### Target volume per atom for Si (diamond): search over pressure

Calculations with spline MEAM in LAMMPS are used to determine the pressure at which the volume per atom of Si (diamond) equals 18.202 Å³, within 0.100 Å³. Runs can be performed at 0, 2, 4, 6 and 8 GPa, and at no other setting.

A first calculation at 0 GPa gives 20.019 Å³. It is known that pressure lowers the volume per atom. As the value was too high, the search moved to 2 GPa, and the result was 19.563 Å³. A linear estimate based on the last two runs points to about 8.0 GPa, and the nearest available setting, 8 GPa, yields 17.936 Å³. Between 2 GPa and 8 GPa, where the target lies, the next run is made at 6 GPa. It gives 18.537 Å³. The search ends without a match. The settings 6 GPa and 8 GPa are adjacent, and their results bracket the target of 18.202 Å³, yet both fall outside the tolerance. The closest result, 17.936 Å³, belongs to 8 GPa. A straight line between the two results meets the target at approximately 7.1 GPa.